The net spin moment per atom of TaMnGe4 (C2/m) is to reach 0.488 μB within 0.010 μB. The thickness of a film with (100) faces needed is found by calculations with PBEsol in VASP. Runs are possible only at 4.1, 8.2, 12.4 and 16.5 Å.

At 8.2 Å the value is 0.310 μB. The result is too low, but a single run does not give the direction. At 16.5 Å: 0.270 μB. The step went the wrong way. Reversing to 4.1 Å gives 0.485 μB. The search is complete after three runs, as this result lies within tolerance.

All runs, in the order made:

| thickness (Å) | net moment per atom (μB) |
|---|---|
| 8.2 | 0.310 |
| 16.5 | 0.270 |
| 4.1 | 0.485 |